This entry determines the pressure at which LiZnPS4 (I-4) attains a band gap of 3.72 eV, within a tolerance of 0.01 eV. The calculations use HSE06@PBE and were run in GPAW. Structural relaxation preceded these calculations and was carried out with PBE. Calculations can be performed only at the following settings: 0, 0.5, 1 and 2 GPa.

Starting at 0.5 GPa, one obtains 3.78 eV. The result lies above the target. To establish which way to move, a second run is made at 2 GPa, yielding 3.71 eV. The deviation from the target is within the tolerance, and the search ends here. If one interpolates between the runs, the setting for exactly 3.72 eV is about 1.786 GPa.